Finding the pressure that gives AgCl (rock salt) a chosen volume per atom

The goal is the pressure at which AgCl (rock salt) has a volume per atom of 20.53 Å³, to within 0.06 Å³. Each run uses GFN1-xTB in tblite. The available settings are 0, 1, 2 and 4 GPa. No others can be computed.

We start at 0 GPa and get 21.72 Å³.

The result is too high, and pressure lowers the volume per atom. So 1 GPa is the next setting. It yields 21.39 Å³.

A straight line through the last two results points to 3.6 GPa. The nearest setting we can use is 4 GPa. It gives 20.56 Å³.

Close enough to the target of 20.53 Å³. The search ends after three runs.